### Search for a target effective electron mass in a set of crystals that contain aluminium

Among 14 crystals that contain aluminium, a crystal with an effective electron mass of 0.44 mₑ, within 0.04 mₑ, is sought. The candidates are calculated individually with PBE in the unnamed code.

The minimum direct gap of each candidate is known from earlier calculations and is listed below.

| candidate | minimum direct gap (eV) |
|---|---|
| ScAlIn2O6 (R3) | 2.82 |
| Y2AlGa2InN6 (P1) | 2.20 |
| AlGa3P4 (Amm2) | 1.63 |
| LaAlO3 (cubic perovskite) | 3.63 |
| La2ScAlO6 (P4/mmm) | 2.95 |
| YAl3In2N6 (P3m1) | 1.69 |
| ScAlP2 (P3m1) | 1.80 |
| Al3GaIn2N6 (P3m1) | 1.02 |
| Al3GaInAs5 (R3m) | 0.33 |
| Al2SiGeO7 (Cm) | 3.49 |
| AlGaInN3 (Cm) | 0.96 |
| Al2MoO6 (P4_2/mnm) | 0.86 |
| La2ScAlO6 (R3) | 4.13 |
| GaAlAs2 (Cm) | 0.83 |

For crystals that contain aluminium, previous results indicate that the effective electron mass is mostly larger where the minimum direct gap is larger. The choice of candidates is guided accordingly.

Al3GaIn2N6 is calculated first. Its effective electron mass is 0.17 mₑ. The last value being too low, ScAlP2 follows, with a larger minimum direct gap of 1.80 eV. It returns 0.88 mₑ. On a linear estimate from the last two results, a minimum direct gap of roughly 1.32 eV is required. The nearest remaining candidate is AlGa3P4, at 1.63 eV, which yields 0.26 mₑ. The value lies below the target. Moving to a larger minimum direct gap, the next choice is YAl3In2N6 (minimum direct gap: 1.69 eV), with the result 0.41 mₑ. This is the crystal that was sought, and the search ends here.